I want to find which of the 13 films with (10-10) faces reaches a surface energy of 2.431 J/m², within 0.100 J/m². To answer this I calculate one candidate at a time with PBEsol in GPAW 26.7.0. From earlier calculations I already have the mean nearest-neighbour distance of every candidate. They are listed here.

| candidate | crystal structure | film | mean nearest-neighbour distance (Å) |
|---|---|---|---|
| RbZnBr3(10-10) | P6_3/mmc | 12.7 Å | 2.7749 |
| ZrSiC2(10-10) | P6_3mc | 8.5 Å | 1.9221 |
| TiTaC2(10-10) | R-3m | 3.6 Å | 2.0574 |
| BaTaS3(10-10) | P6_3/mmc | 5.9 Å | 2.6020 |
| VPtSi(10-10) | P6_3/mmc | 7.3 Å | 2.3633 |
| Ta2GaC(10-10) | P6_3/mmc | 10.7 Å | 2.2912 |
| ZnTe(10-10) | P6_3mc | 12.4 Å | 2.5517 |
| RhPb(10-10) | P6/mmm | 16.4 Å | 2.7433 |
| ZrHf2C3(10-10) | P-3m1 | 8.5 Å | 2.1872 |
| HgTe(10-10) | wurtzite | 8.0 Å | 2.7521 |
| FeCo(10-10) | R-3m | 3.6 Å | 2.3918 |
| HfGaCo(10-10) | P-62m | 17.9 Å | 2.5137 |
| Sc2In(10-10) | P6_3/mmc | 8.6 Å | 2.9210 |

Earlier results for films with (10-10) faces show that those with a larger mean nearest-neighbour distance mostly have a lower surface energy. This relation guides the choice among the candidates.

First run: FeCo(10-10), giving 2.756 J/m².

Since the result is above the target, I picked a crystal with a larger mean nearest-neighbour distance: HfGaCo(10-10), at 2.5137 Å. It gives 2.436 J/m².

That matches the target of 2.431 J/m², and the search ends after two runs.